Task: find the thickness of a film with (110) faces at which ZnO (zinc blende) has a mean nearest-neighbour distance of 1.9485 Å ± 0.0020 Å, using SevenNet-l3i5 in SevenNet. The available settings are 6.5, 8.2, 9.8 and 11.5 Å, and no others.

At 6.5 Å, the first result is 1.9325 Å. Since the first run, at an extreme setting, came out too low, the search can only move in one direction. 9.8 Å is next and yields 1.9543 Å. Since the runs at 6.5 Å and 9.8 Å bracket the target, we try 8.2 Å in between and get 1.9487 Å. That meets the target 1.9485 Å within the tolerance. Search complete after three runs.